### Screening crystals of space group R-3 for a target maximum zone-centre phonon frequency without LO shift

Among 8 crystals of space group R-3, we seek one with a maximum zone-centre phonon frequency without LO shift of 706.1 cm⁻¹ ± 6.0 cm⁻¹, computing candidates in turn with r2SCAN using the unnamed code.

From earlier calculations, the candidates have the following mean nearest-neighbour distances:

```
candidate  mean nearest-neighbour distance (Å)
Li2TaNbO6                               1.9834
CaSnO3                                  2.1021
LiAuF6                                  1.9236
TiZnO3                                  1.9005
RbSbF6                                  2.0281
PdSnCl6                                 2.4767
CdTiO3                                  1.9488
La2MgSiO6                               1.9612
```

Earlier results for crystals of space group R-3 show that a larger mean nearest-neighbour distance mostly goes with a lower maximum zone-centre phonon frequency without LO shift, which guides the choice.

For RbSbF6, the first candidate, the maximum zone-centre phonon frequency without LO shift is 638.4 cm⁻¹.

The result falls short of the target. Next is CdTiO3, with a smaller mean nearest-neighbour distance of 1.9488 Å, which yields 693.1 cm⁻¹.

From a straight line through the last two points, the target lies at a mean nearest-neighbour distance near 1.9300 Å. We calculate LiAuF6 (1.9236 Å) and obtain 627.0 cm⁻¹.

Against the rule of thumb, the value for LiAuF6 moved away from the target. The mean nearest-neighbour distance is therefore only a partial guide, and the search proceeds. To raise the result, the next candidate has a smaller mean nearest-neighbour distance: TiZnO3 at 1.9005 Å, yielding 704.7 cm⁻¹.

This crystal meets the target of 706.1 cm⁻¹, ending the search after four runs.